The ionisation energy of films that contain tellurium: a search for a target value

Here we search among crystals. There are 9 films that contain tellurium to choose from. We want an ionisation energy of 5.494 eV (within 0.030 eV). Each calculation uses GPAW with PBEsol+D3(BJ) and covers one candidate. A note on structures. These were relaxed with r2SCAN before the calculations here. We already know the band gap of every candidate from earlier calculations. Here they are.

| candidate | crystal structure | film | band gap (eV) |
|---|---|---|---|
| Zn2TeSe(11-20) | P3m1 | 4.2 Å | 2.7 |
| Cd3Te2Se(010) | Imm2 | 6.7 Å | 1.5 |
| B2Te5(100) | I4/m | 11.5 Å | 0.5 |
| Cd2TeSe(100) | P4/nmm | 8.3 Å | 0.9 |
| Ag4TeSe(010) | Pc | 4.3 Å | 1.4 |
| MgTe(110) | rock salt | 12.5 Å | 0.6 |
| Mg2Zn4Te3S3(010) | Cm | 12.4 Å | 1.7 |
| ZnHgTeSe(11-20) | P3m1 | 10.8 Å | 0.8 |
| MgHg2Te2S(11-20) | P3m1 | 8.9 Å | 1.1 |

In earlier results for films that contain tellurium, band gap and ionisation energy mostly rise together. So we pick candidates by their band gap.

First up: ZnHgTeSe(11-20). We get an ionisation energy of 5.347 eV. To bring the value up, the next candidate has a larger band gap: MgHg2Te2S(11-20) (1.1 eV). The result is 5.434 eV. A linear estimate from the last two results points to a band gap near 1.3 eV. The closest remaining candidate is Ag4TeSe(010), with 1.4 eV. Its result is 5.101 eV. The value for Ag4TeSe(010) went the wrong way. A rule of thumb is only a tendency. Clearly the band gap is not the whole story. We keep searching. Since the value is too low, a crystal with a larger band gap is chosen next. This is Mg2Zn4Te3S3(010), with 1.7 eV, and it gives 5.511 eV. This crystal is the one we were looking for.